For TiGeO4 (P-42_1m), the biaxial strain in the (001) plane was sought at which the density equals 5.225 g/cm³ to within 0.007 g/cm³, using the chgnet package with CHGNet 0.3.0+D3(BJ). Calculations are available only at -2.25, -1.5, -0.75 and 0 %.

Starting at 0 % gave 5.082 g/cm³. Because stretching a crystal usually lowers its density, a result that is too low indicates on which side the next setting lies. -0.75 % was therefore run, giving 5.130 g/cm³.

Joining the last two results by a straight line puts the target at roughly -2.23 %. At -2.25 %, the nearest available setting, the result was 5.227 g/cm³. This is within the tolerance of the target, and the search was ended after three runs.